# Search over share of F replaced by H for a target volume per atom of CdF2 (fluorite)

For CdF2 (fluorite), the question was at which share of F replaced by H its volume per atom would equal 12.702 Å³, within 0.100 Å³. It was answered with PET-MAD-S 1.6 calculations run in UPET. Only 0, 25, 62.5, 75 and 100 % were available as settings for the runs.

At 100 %, the first result was 10.363 Å³. Because the first run had already used an extreme setting and its value was too low, the search could only move in one direction. The next run used 75 %, which gave 11.662 Å³. From the last two runs, a linear estimate placed the target near 55 %. The closest setting that could be used was 62.5 %, where the value was 11.884 Å³. The straight line through the two latest points met the target at about 16 %. At 25 %, the nearest available setting, the result was 12.726 Å³. That value was close enough to 12.702 Å³, and the search stopped there, having taken four runs.